Which of 13 crystals that contain fluorine has a minimum direct gap of 6.9 eV, within 0.2 eV? The minimum direct gap is calculated with PBE+D3(BJ) in SIESTA, one candidate at a time. Known values of the mean atomic mass for the candidates are as follows.

| candidate | mean atomic mass (u) |
|---|---|
| CaF2 (P4/mmm) | 26 |
| AlCuF4 (Cmmm) | 28 |
| KZnF3 (cubic perovskite) | 32 |
| CaF2 (Pmc2_1) | 26 |
| KAgSnF6 (F-43m) | 42 |
| PbF4 (I4/mmm) | 57 |
| SrF2 (fluorite) | 42 |
| NaF (rock salt) | 21 |
| ZnF2 (Pbcn) | 34 |
| LiAlF4 (R-3m) | 18 |
| KLaF4 (P-6m2) | 42 |
| LaAgF4 (P-6m2) | 54 |
| CaF2 (Pnma) | 26 |

Earlier results for crystals that contain fluorine show that those with a higher mean atomic mass mostly have a smaller minimum direct gap. This guides the choice of candidates.

For the first candidate, AlCuF4, the minimum direct gap is found to be 0.6 eV.

Since the result is too low, LiAlF4 is chosen next for its lower mean atomic mass of 18 u. The result is 6.8 eV.

This matches the target of 6.9 eV within the tolerance, so the search is complete.